Target: a volume per atom of 11.5 Å³ ± 0.1 Å³ for NaCNO (R3m). Parameter varied: pressure. Method: PET-MAD-S 1.6, UPET 0.3.1. The available settings are limited to 0, 2.5, 5 and 7.5 GPa, and each run uses one of these.

An initial run at 0 GPa returns 13.9 Å³.

The current result is too high. It is known that pressure lowers the volume per atom, so the search moves to 2.5 GPa, where the value is 12.9 Å³.

Drawing a straight line through the two latest results puts the target near 6.0 GPa, so the next run is at 5 GPa. It gives 12.1 Å³.

On a linear estimate the target lies at about 6.9 GPa. Of the settings available, 7.5 GPa is nearest. It gives 11.5 Å³.

This is within the tolerance, and the search ends.